## Finding the pressure that gives Ti2FeRuO6 (R3) its wanted mean nearest-neighbour distance

For Ti2FeRuO6 (R3), we search for the pressure that brings the mean nearest-neighbour distance to 1.9311 Å, within 0.0008 Å. Each run uses PET-OMAD-S in UPET 0.3.1. The available runs use 0, 1.5, 3 and 4.5 GPa, and nothing lies in between.

At 4.5 GPa, the first calculation yields 1.9249 Å. The current result is too low. Since pressure usually brings the atoms closer together, the next run moves to 3 GPa, which gives 1.9287 Å.

A straight line through the last two runs reaches the target at about 2.1 GPa. The nearest available setting is 1.5 GPa, and it gives 1.9328 Å. The target of 1.9311 Å lies between the results for 1.5 GPa and 3 GPa, two neighbouring settings, but neither result falls within the tolerance. The closest is 1.5 GPa, with 1.9328 Å. A straight line between the two results reaches the target at about 2.1 GPa.